The question addressed here is at which pressure the density of WSnO5 (Pmn2_1) reaches 6.35 g/cm³, within 0.02 g/cm³, and calculations with SIESTA 5.4.2 at the PBE level are used to answer it. Only the settings 0, 3, 6 and 9 GPa are accessible to the calculations, which restricts the comparison to these points.

The search begins at 3 GPa, where the result is 6.30 g/cm³. The result so far was too low, and since pressure raises the density, the next run used 9 GPa, which gave 6.51 g/cm³. Because the target falls between what was found at 3 GPa and at 9 GPa, the search continues at 6 GPa, between the two, and obtains 6.41 g/cm³. No available setting satisfies the target of 6.35 g/cm³. The results for the adjacent settings 3 GPa and 6 GPa lie on either side of it without coming within the tolerance, and the nearer of them, 3 GPa, gives 6.30 g/cm³. Interpolating linearly between the two suggests that the target would be reached at about 4.4 GPa.